Which of the 9 crystals of space group Amm2 has a longitudinal speed of sound within 0.10 km/s of 6.78 km/s? I calculated the candidates in turn with PBE, using the unnamed code. The mean nearest-neighbour distance of each candidate is known from earlier calculations and is listed below.

| candidate | mean nearest-neighbour distance (Å) |
|---|---|
| Ti2Pb2SO5 | 2.050 |
| MgZnSn4O10 | 2.037 |
| MgZr4ZnO10 | 2.034 |
| In4SbAsP2 | 2.641 |
| RbK3Ni2O4 | 2.134 |
| Ga4SbAsP2 | 2.449 |
| ZnCd3SeS3 | 2.477 |
| Al4SbAs2P | 2.463 |
| MgZnSi4O10 | 1.747 |

Among crystals of space group Amm2, a larger mean nearest-neighbour distance has generally gone together with a lower longitudinal speed of sound in earlier results. The selection here is guided accordingly.

Starting with In4SbAsP2, the result is 4.06 km/s.

The value is too low. Moving to a smaller mean nearest-neighbour distance, the next candidate was RbK3Ni2O4, with 2.134 Å, and it gave 3.87 km/s.

The result for RbK3Ni2O4 moved away from the target, against the rule of thumb, so the mean nearest-neighbour distance is evidently not all that counts. Since the result is below the target, I chose a crystal with a smaller mean nearest-neighbour distance, namely MgZr4ZnO10 (2.034 Å), which gave 6.83 km/s.

This is the crystal in question, and the search ends after three runs.